Which of 14 crystals of space group P3m1 that contain germanium has a maximum zone-centre phonon frequency without LO shift of 301.9 cm⁻¹, within 20.0 cm⁻¹? The maximum zone-centre phonon frequency without LO shift is calculated for one candidate at a time with PBEsol in GPAW 26.7.0.

The candidates and their mean nearest-neighbour distances, as found in earlier calculations, are these:

```
candidate   mean nearest-neighbour distance (Å)
GeSn2Te2S                                  2.88
Si2GeSn                                    2.43
Ge2SnTe2Se                                 2.84
Cd4SiGeO8                                  1.88
Ge7C                                       2.29
Ge2SnS3                                    2.65
Ge2SnTe3                                   2.91
VGaGe2                                     2.51
Si3Ge5                                     2.40
SiGe5                                      2.43
Ge2SnSe2S                                  2.71
Ge2SnSe3                                   2.75
GeSn2Te2Se                                 2.94
Si3Ge                                      2.37
```

Previous work on crystals of space group P3m1 that contain germanium shows that their mean nearest-neighbour distances and maximum zone-centre phonon frequencies without LO shift mostly move in opposite directions, which guides the selection.

For Ge2SnTe2Se, calculated first, the result is 169.8 cm⁻¹.

The result is below the target. We turn to Ge2SnS3, whose mean nearest-neighbour distance is smaller at 2.65 Å, and obtain 255.0 cm⁻¹.

Based on a straight line through the last two values, the target lies at a mean nearest-neighbour distance of approximately 2.55 Å. The closest candidate not yet calculated is VGaGe2, at 2.51 Å, and its result is 300.4 cm⁻¹.

This crystal is therefore the one sought, and the search ends after three runs.